# Screening crystals that contain bismuth for a prescribed minimum direct gap

The aim is to find, among 15 crystals that contain bismuth, a crystal whose minimum direct gap is 0.45 eV within 0.10 eV. Each candidate is calculated in turn with HSE06 in VASP. Structure relaxation had been done separately with PBE+D3(BJ).

The mean atomic mass is available for all candidates and appears in the following table.

| candidate | structure | mean atomic mass (u) |
|---|---|---|
| BiSbS3 | R3m | 85.4 |
| Cu2BiSbTe4 | P2_1/m | 121.0 |
| BiSbTe2Se | Pm | 133.0 |
| Bi2PICl2 | Pmn2_1 | 107.8 |
| CuBiSbCl | P3m1 | 107.4 |
| Ta2BiPS4O4 | Cm | 66.2 |
| Bi2S3 | Pnma | 102.8 |
| BiSbTeSe2 | P2/m | 123.3 |
| BiI3 | R-3 | 147.4 |
| BiI | C2/m | 167.9 |
| InBi2SbSe6 | R3m | 112.8 |
| ScBi2SbTe4Se2 | Pm | 125.3 |
| Bi3SbTe6 | Cm | 151.4 |
| Bi4TeSe4O | Cm | 129.5 |
| LiBiO2 | P4mm | 62.0 |

Among crystals that contain bismuth, a higher mean atomic mass mostly goes with a smaller minimum direct gap. This is known from earlier results. We use it to choose the next candidate. For BiSbTeSe2, the first candidate, the minimum direct gap is 0.66 eV. Too high a result calls for a higher mean atomic mass. The candidate Bi4TeSe4O, at 129.5 u, gives 0.56 eV. Since the value is too high, BiSbTe2Se is taken next for its higher mean atomic mass of 133.0 u. The result is 0.37 eV. This crystal meets the target within the tolerance. The search is complete.